The aim was to find the pressure at which the density of Si4Ge2Sn3C5 (Cm) reached 5.469 g/cm³, within 0.010 g/cm³. Calculations with r2SCAN in VASP 6.6.1 were used. Runs were possible only at 0, 1.5, 3 and 4.5 GPa.

A first calculation at 0 GPa returned 5.271 g/cm³. The last value came out too low. As pressure raises the density, the appropriate side was clear, and 1.5 GPa produced 5.343 g/cm³.

A straight line through the last two runs reached the target at about 4.1 GPa. The nearest available setting, 4.5 GPa, gave 5.476 g/cm³. The tolerance was met at this point, and the search for 5.469 g/cm³ was complete.

Below is the full sequence of runs, given in the order they were performed.

| pressure (GPa) | density (g/cm³) |
|---|---|
| 0 | 5.271 |
| 1.5 | 5.343 |
| 4.5 | 5.476 |